**Bulk modulus among crystals that contain aluminium**

Which of 16 crystals that contain aluminium has a bulk modulus of 188 GPa, within 6 GPa? Candidates are calculated one after another with MACE-MPA-0 in MACE.

Earlier calculations give the formation energy of each candidate, as listed below.

| candidate | formation energy (eV/atom) |
|---|---|
| Al8CoNi4Pt (P2/m) | −0.64 |
| Al4In2Sb3As3 (Cm) | −0.24 |
| AlCoCu2 (P4mm) | −0.15 |
| ScNb2AlO8 (Cm) | −3.05 |
| Al2CO (P-4m2) | −1.34 |
| AlGa2Sb3 (Imm2) | −0.17 |
| Al2Ga3InAs3N3 (P31m) | −0.37 |
| AlB2PN2 (I-4m2) | −0.62 |
| AlNiRh (P3m1) | −0.37 |
| Al2Co (CdI2 type) | −0.22 |
| TiAlCoRh (P4mm) | −0.76 |
| Sc4AlInN6 (Cmmm) | −1.37 |
| Sc4AlN5 (I4/m) | −1.74 |
| NbAlWC (P6_3mc) | −0.30 |
| AlCoRuSn (P4mm) | −0.26 |
| AlGa3P2N2 (Cmm2) | −0.39 |

Within crystals that contain aluminium, earlier results link a higher formation energy to a lower bulk modulus in most cases, which guides the choice of candidates.

1. For AlCoCu2, the first candidate, the calculation gives 152 GPa.
2. The value is below the target. A candidate with a lower formation energy, TiAlCoRh at −0.76 eV/atom, gives 190 GPa.

This is the crystal the search was looking for, found after two runs.